This section follows a search for the biaxial strain in the (001) plane that brings the minimum direct gap of MgSe (rock salt) to 3.55 eV, with a tolerance of 0.02 eV, based on G0W0@PBE runs in ABINIT. The geometries were taken from an earlier relaxation with PBEsol. Runs are available at -1.2, 0, +1.2 and +2.4 % and at no other settings, which means the setting in question can only be one of these.

The initial run is made at 0 % and gives 3.69 eV.

Being too high, this value calls for a second run to settle the direction, made at +1.2 % and giving 3.54 eV.

Since the value is within the tolerance, the search ends at this run, having used two runs in total.